Searching among crystals of four elements for a crystal with a chosen maximum zone-centre phonon frequency without LO shift

This search looks among 13 crystals of four elements for a maximum zone-centre phonon frequency without LO shift of 633.66 cm⁻¹ within 20.00 cm⁻¹. Each candidate is calculated in turn with PET-OMAD-S in UPET. Known values of mean atomic mass for the candidates are collected below.

```
candidate	structure	mean atomic mass (u)
CsCdIBr2	P4/mmm	106.41
Li6InAuS4	R-3	40.14
MgPb2SeS2	P3m1	96.97
Cs2CuAsBr6	P4/mmm	88.37
Al2In6AsN7	Cm	57.24
ZrAlWC	P-6m2	78.51
Mg2HgC3N6	C2/m	30.77
Ga2In4Sb5P	P3m1	103.21
Ta4V6SiGe	P-3m1	94.18
YSc2AlN4	R3m	32.73
TaNb2WGe4	R3m	105.14
TiVW2N2	Imm2	82.42
Ca2Zn3Te3Se2	R3m	81.70
```

Guiding the choice is a rule from earlier results for crystals of four elements: as mean atomic mass rises, maximum zone-centre phonon frequency without LO shift mostly falls.

1. For the first candidate, MgPb2SeS2, the maximum zone-centre phonon frequency without LO shift comes out at 267.78 cm⁻¹.
2. The value lies below the target. A candidate with a lower mean atomic mass is needed. ZrAlWC, at 78.51 u, gives 644.20 cm⁻¹.

That matches 633.66 cm⁻¹ closely enough, so the search stops after two runs.